### PbBi2Se4 (single layer): electron affinity as a function of strain along the line at right angles to a shortest lattice vector under uniaxial stress

A search was made for the strain along the line at right angles to a shortest lattice vector under uniaxial stress that brought the electron affinity of PbBi2Se4 (single layer) to 5.14 eV, within 0.01 eV, using calculations with PBE in Quantum ESPRESSO. The crystal structures had been relaxed beforehand with r2SCAN. No settings other than 0, +1, +2 and +3 % could be used for the runs.

The first run, at 0 %, gave 5.04 eV. Since the first run already lay at an end of the range and fell below the target, the remaining choices lay on a single side. The search moved to +1 %, where the result was 5.09 eV. A linear estimate from the last two runs placed the target near +2.0 %. The run was made at the closest available setting, +2 %, and gave 5.14 eV. This value satisfied the tolerance set for the target, and the search finished after three runs in total.

All runs from the preceding account are collected in the table below, in chronological order.

| strain (%) | electron affinity (eV) |
|---|---|
| 0 | 5.04 |
| 1 | 5.09 |
| 2 | 5.14 |